The aim was to find the pressure at which ZnReS4 (P2/m) has a lattice parameter b of 3.570 Å, to within 0.005 Å, using PBEsol calculations in VASP 6.6.1. The available runs are restricted to 0, 3, 6, 9 and 12 GPa, and intermediate settings were not computed.

We started at 3 GPa, which gives 3.636 Å.

It is known that pressure usually shortens the lattice parameters. As the value so far is too high, the search turned to 6 GPa, where the result was 3.613 Å.

From a straight line through the two latest points, the target should lie at about 11.6 GPa. The closest setting, 12 GPa, gives 3.570 Å.

This is within the tolerance, which ends the search after three runs.